Search over strain along [001] under uniaxial stress for a set uniaxial stress of WMoO6 (Cmm2)

The uniaxial stress of WMoO6 (Cmm2) should come to -1.12 GPa (tolerance 0.20 GPa). The strain along [001] under uniaxial stress is varied, and each setting is calculated with PBE in VASP 6.6.1. Runs can be done only at -3, -1.5, +1.5 and +3 %.

At +3 % the result is 1.67 GPa.

More stretching needs more tensile stress. With the value too high, that points to -1.5 % as the next setting. Result: -1.02 GPa.

Target reached, and the search ends after two runs.